The strain along [0001] under uniaxial stress at which the band gap of AlN (P6_3/mmc) reaches 3.400 eV within 0.020 eV is sought. It is determined by LDA calculations with Elk 10.4.9. The crystal structures were relaxed with PBE before these calculations. Runs are restricted to -2.4, -1.2, 0, +1.2 and +2.4 %, and no other settings can be used.

The first run, at +1.2 %, gives 3.192 eV.

Since the result is too low and one run does not show the direction, 0 % is tried next. The result is 3.278 eV.

Linear estimation from the last two runs gives about −1.7 %. The run is made at −1.2 %, the closest available, with the result 3.365 eV.

The direction was right, but the change was too small. At −2.4 %, further on, 3.449 eV is obtained.

No setting meets the target. The target of 3.400 eV lies between the results for the neighbouring settings −2.4 % and −1.2 %, but neither result is within the tolerance. The closest is −1.2 %, with 3.365 eV. A straight-line interpolation between the two reaches the target at about −1.7 %.